Using the unnamed code with PBE, a series of runs for Cu2ZnSnS4 (I-4) was made to locate the isotropic strain that gives a shortest interatomic distance of 2.44 Å to within 0.01 Å. Runs are restricted to -5.5, 0, +0.71 and +4.84 %.

The first run, at 0 %, gives 2.32 Å. So far the result is too low, and stretching the lattice lengthens the bonds. The search therefore moves to +4.84 %, where the value is 2.44 Å. That is close enough to 2.44 Å, and the search concludes after two runs.